## Adjustment of strain along [111] under uniaxial stress to reach the required minimum optical phonon frequency of Cu2O (Pn-3m)

The task is to determine the strain along [111] under uniaxial stress that brings the minimum optical phonon frequency of Cu2O (Pn-3m) to 61.74 cm⁻¹ within 0.40 cm⁻¹. All runs use PBEsol in VASP 6.6.1. Runs are available only at the following settings: 0, +1, +2 and +3 %.

The search starts at 0 %, which gives 64.56 cm⁻¹. The first run used an end setting of the range and the result was too high. Only settings on one side remain. The next run uses +1 %, which gives 61.92 cm⁻¹. This satisfies the tolerance, so no further runs are needed. Total: two runs.